Using PET-MAD-S 1.6 in UPET 0.3.1, we seek the biaxial strain in the (110) plane for which the mean nearest-neighbour distance of Ti2C (Fd-3m) comes to 2.089 Å, allowing a tolerance of 0.001 Å. Because the runs could be performed only at -1.6, -0.8, 0, +0.8 and +1.6 %, the search for the wanted value is restricted to these settings.

At 0 %, the initial run gives 2.104 Å.

The value so far was too high. Because stretching a crystal usually moves its atoms apart, the next run used −1.6 %, which gave 2.089 Å. With 2.089 Å at −1.6 %, the target of 2.089 Å is met, and the search ends after two runs.